Among 12 crystals that contain aluminium, the task is to identify a crystal whose shear modulus equals 105.03 GPa within 3.00 GPa. Each candidate in turn is calculated with r2SCAN in VASP.

The formation energy of each candidate, known from earlier calculations, is listed in the table below.

| candidate | structure | formation energy (eV/atom) |
|---|---|---|
| Ba2NbAlO6 | Fm-3m | -3.284 |
| AlN | wurtzite | -1.693 |
| NbAl6W | Cmmm | -0.314 |
| Al4AsP3 | Pm | -0.708 |
| Al2SbAs | R3m | -0.398 |
| AlCuTe2 | I-42d | -0.431 |
| CsAlS2 | C2/c | -1.570 |
| AlIn2AsP2 | Cm | -0.479 |
| Al2GaIn3Sb6 | P31m | -0.216 |
| LaScAl4 | F-43m | -0.476 |
| AlGa2InSb4 | Cm | -0.230 |
| VAlO4 | Cmcm | -2.877 |

Earlier results for crystals that contain aluminium indicate that a higher formation energy mostly goes together with a lower shear modulus. The choice of candidates was based on this.

For AlIn2AsP2, the first candidate, the shear modulus is 37.69 GPa.

With the result too low, VAlO4 is chosen next for its lower formation energy of -2.877 eV/atom. It gives 75.25 GPa.

As this is below the target, the next candidate is Ba2NbAlO6, whose formation energy of -3.284 eV/atom is lower. Its calculation yields 105.71 GPa.

With this result the search is complete: this crystal is the one that was looked for, and it took three runs to find it.